# Setting the strain along [1-100] under uniaxial stress to match a wanted minimum direct gap for YGaIn2O6 (R3)

We want to find the strain along [1-100] under uniaxial stress at which YGaIn2O6 (R3) has a minimum direct gap of 2.189 eV, give or take 0.002 eV. The runs use PBE in CP2K 2026.2. You can choose from -2, -1, 0, +1 and +2 %. Other settings cannot be run.

Running at 0 % first, we obtain 2.172 eV. Too low so far. A second run at +2 % will show which direction to take, and it gives 2.098 eV.

We reverse the direction of the search and run at −2 %. There the value is 2.193 eV. Since the runs at −2 % and 0 % bracket the target, the next run is at −1 %, in between. The result is 2.188 eV. Since the value is within the tolerance, the workflow stops at this point.

Every run so far appears in the table below, in the order in which it was made.

| strain (%) | minimum direct gap (eV) |
|---|---|
| 0 | 2.172 |
| 2 | 2.098 |
| −2 | 2.193 |
| −1 | 2.188 |